The question was which of 12 crystals of space group P4/mmm had a longitudinal speed of sound of 7.203 km/s, within 0.200 km/s. The longitudinal speed of sound was calculated for one candidate at a time with PBEsol in the unnamed code.

The mean atomic mass of each candidate was already known and is listed in the following table.

| candidate | mean atomic mass (u) |
|---|---|
| MnAl2Ir | 75.3 |
| Y2Sc5InN8 | 39.3 |
| Zn2AsH | 51.7 |
| Nb5WMo4 | 103.2 |
| Ca2TiFeO6 | 28.0 |
| GaNi5P | 56.3 |
| InAuPd2 | 131.2 |
| InSb2BrO4 | 62.8 |
| Na2TaNbO6 | 41.6 |
| TiAl5Rh | 40.8 |
| Sr2HfTiO6 | 49.8 |
| NbCu6Mo | 71.3 |

Earlier results for crystals of space group P4/mmm showed that those with a higher mean atomic mass mostly had a lower longitudinal speed of sound, and this guided the choice of candidates.

Starting with NbCu6Mo, the longitudinal speed of sound was found to be 5.380 km/s.

As the result lay below the target, Y2Sc5InN8 was taken next for its lower mean atomic mass of 39.3 u, and it gave 8.371 km/s.

The last two results, joined by a straight line, pointed to a mean atomic mass of about 51.8 u. The nearest remaining candidate, Zn2AsH with 51.7 u, gave 4.421 km/s.

Based on a linear estimate from the last two results, the target corresponded to a mean atomic mass of about 43.0 u. Next came Na2TaNbO6, the nearest remaining candidate (41.6 u), which gave 7.886 km/s.

Since the result was too high, the next candidate was chosen with a higher mean atomic mass. This was Sr2HfTiO6 (49.8 u), which gave 7.067 km/s.

It was thus the crystal the search had aimed at, and no further candidates were examined.